Screening crystals of space group Imm2 by effective hole mass

Among 14 crystals of space group Imm2, we want one whose effective hole mass is 0.29 mₑ, within 0.06 mₑ. The effective hole mass comes from r2SCAN calculations in VASP 6.6.1, one crystal at a time. The table below shows the band gap for each candidate. These values come from earlier calculations.

| candidate | band gap (eV) |
|---|---|
| Zn5Hg2Te6Se | 0.80 |
| B5Sb3As2 | 0.79 |
| GaIn4P5 | 1.15 |
| Cd4HgTe5 | 0.76 |
| Al2InSb3 | 1.26 |
| Al3Sb2As | 1.33 |
| Si3Ge2O10 | 5.42 |
| AgAu3Bi4O8 | 1.49 |
| GaBiTeS2 | 1.20 |
| Ta3N5 | 1.71 |
| B3Sb2As | 0.84 |
| Cd5Hg2Te6Se | 0.54 |
| AlIn2P3 | 1.82 |
| Cd3TeSeS | 0.95 |

Earlier results for crystals of space group Imm2 show a pattern. Those with a larger band gap mostly have a larger effective hole mass. This guides our choice.

We start with Cd4HgTe5. Its effective hole mass comes out as 0.19 mₑ.

The result is too low. Next comes a crystal with a larger band gap. We take Cd3TeSeS (0.95 eV) and get 0.25 mₑ.

This matches the target of 0.29 mₑ. The search ends here.